You wanted to know what biaxial strain in the (0001) plane brings the minimum direct gap of BiTeCl (P6_3mc) to 1.444 eV, give or take 0.010 eV. I ran r2SCAN+D3(BJ) calculations in GPAW 26.7.0 to find out. We can run at -0.8, 0, +0.8 and +1.6 %, but not at anything in between or beyond those.

I started at +1.6 %, which gave 1.370 eV.

The first run used a setting at one end of the range, and its result was too low. That leaves only the settings on one side, so I tried 0 % next, which gave 1.512 eV.

Drawing a straight line through the last two results gives about +0.77 % for the target. The closest setting I could use was +0.8 %, and there the result was 1.439 eV.

That falls within the tolerance, so no further runs were needed.

I've listed every run below in the order it was carried out.

```
strain (%),minimum direct gap (eV)
1.6,1.370
0,1.512
0.8,1.439
```